Here we search among 13 crystals of three elements for a maximum atomic spin moment of 1.007 μB. A result within 0.100 μB counts as a match. We calculate the candidates one after another with PBEsol in GPAW 26.7.0. The following table gives one value per candidate: its volume per atom, as found in earlier calculations.

| candidate | volume per atom (Å³) |
|---|---|
| MnCoSb (half-Heusler) | 16.721 |
| VPF (Cmmm) | 14.273 |
| CrNiP (P-62m) | 11.323 |
| RbMnTe2 (I-4m2) | 32.846 |
| ScCrGe2 (Cmcm) | 17.503 |
| Mn2HgS3 (P3m1) | 22.607 |
| MgMnSb2 (P4/nmm) | 21.417 |
| CoNiRu2 (Cm) | 11.911 |
| Mn2AsN (P-6m2) | 10.365 |
| Co2PtGe (Heusler) | 12.541 |
| CoNi2Pt (Pmm2) | 11.825 |
| FePd2Pt (Heusler) | 14.398 |
| Fe9NiPd2 (P4/mmm) | 12.069 |

Let us use what is already known about crystals of three elements. For these crystals, earlier results show that a larger volume per atom mostly comes with a larger maximum atomic spin moment, and this helps us decide which candidate to try.

1. First we take CoNi2Pt, for which the maximum atomic spin moment is 1.887 μB.
2. Since the value exceeds the target, the next candidate should have a smaller volume per atom. The calculation for Mn2AsN, whose volume per atom is 10.365 Å³, gives 1.036 μB.

This matches the target of 1.007 μB, so this crystal is the one we were looking for. The search took two runs.